### Searching films that contain cadmium for a target electron affinity

This part of the data set looks for a crystal among 9 films that contain cadmium whose electron affinity is 3.83 eV, to within 0.05 eV. Candidates are calculated one after the other with r2SCAN+rVV10 in the unnamed plane-wave code. The following table lists the candidates together with their mean nearest-neighbour distance, which earlier calculations had already provided.

| candidate | crystal structure | film | mean nearest-neighbour distance (Å) |
|---|---|---|---|
| MgCdS2(11-20) | P3m1 | 6.1 Å | 2.418 |
| CdSO4(100) | Pmn2_1 | 13.0 Å | 1.601 |
| CdO(001) | P4_2/mnm | 5.4 Å | 2.135 |
| CdPbTe2(11-20) | R-3m | 4.5 Å | 2.850 |
| BeCdTeSe(11-20) | P3m1 | 12.5 Å | 2.356 |
| BeCdSn2P4(100) | I-4 | 14.2 Å | 2.313 |
| CdPbSeS(11-20) | R3m | 8.3 Å | 2.602 |
| Ba4CdHgSn2(10-10) | R-3m | 3.5 Å | 3.358 |
| CdS(11-20) | wurtzite | 10.3 Å | 2.492 |

Among films that contain cadmium, earlier results indicate that a larger mean nearest-neighbour distance mostly goes with a smaller electron affinity, so the search was steered by the mean nearest-neighbour distance of each candidate. A first calculation, for BeCdSn2P4(100), returns 4.73 eV. To bring the value down, the search turns to CdPbTe2(11-20), which has a larger mean nearest-neighbour distance of 2.850 Å. Its result is 3.85 eV. This crystal is the one that was looked for, and the search stopped here.